## Finding the number of layers that gives MoSe2 (R3m) a desired minimum direct gap

For MoSe2 (R3m), the number of layers is sought at which its minimum direct gap comes to 1.878 eV, within 0.020 eV, by means of HSE06@PBE calculations performed with GPAW. The geometries were not relaxed anew here, but taken from an earlier relaxation with PBE+D3(BJ). Calculations are available only at 1, 2, 3 and 5 layers, so the answer can be given only in terms of these settings.

Starting at 3 layers, the first run returns 2.025 eV. The value lies above the target, but one run alone cannot show which way to go, and a second run at 2 layers therefore follows. It gives 2.099 eV. Turning back, since the last step went the wrong way, the next run at 5 layers gives 1.878 eV. This lies within the tolerance of the target, and the search therefore ends here.